At what biaxial strain in the (001) plane does SiGe2C (P-4m2) reach a volume per atom of 16.2 Å³, within 0.1 Å³? I addressed this with a series of r2SCAN calculations in GPAW 26.7.0. Calculations can be carried out only at the following settings: -3, -1.5, 0, +1.5 and +3 %.

My first run used 0 % and gave a value of 16.4 Å³. Given that stretching a crystal usually gives it more volume, and that the value so far was too high, the appropriate next setting was -3 %. At this setting I found 15.8 Å³.

A straight line through the last two runs reaches the target at about -1.0 %. The nearest available setting is -1.5 %, which gave 16.1 Å³. The result agrees with the target within the tolerance, and the search was complete after three runs.